### TiAl (P4/mmm): search over strain along [100] under uniaxial stress for a target transverse strain

Goal: a transverse strain of -0.593 % (within 0.060 %) for TiAl (P4/mmm), to be reached by adjusting the strain along [100] under uniaxial stress. All runs used EAM in LAMMPS. The runs were limited to -2, -1, +1 and +2 %. No other settings were possible.

The series began at -1 %, with a result of 0.274 %. Result too high. Because a crystal that is stretched in one direction usually shrinks across it, the search moved to +1 %, which returned -0.276 %. From a straight line through the last two points, the target lay at about +2.2 %. At +2 %, the nearest available setting, the result was -0.554 %. That met the target within the tolerance. The search was closed after three runs.

The table below records every run, in the order in which it was carried out.

| strain (%) | transverse strain (%) |
|---|---|
| -1 | 0.274 |
| 1 | -0.276 |
| 2 | -0.554 |